The aim here is to find the biaxial strain in the (11-20) plane at which the volume per atom of GaInAs2 (P3m1) reaches 25.92 Å³, to within 0.04 Å³. This was done with calculations using PET-MAD-S 1.6 in UPET 0.3.1. Only a fixed set of settings was available for the calculations, namely -0.75, 0, +0.75 and +1.5 %, so the answer has to be one of these.

Starting at 0 % gives a value of 25.66 Å³. It is known that stretching a crystal usually gives it more volume. As the result up to this point was too low, this pointed towards +0.75 %, which gave 25.92 Å³. The result is within the tolerance of the target, so the search finished after two runs.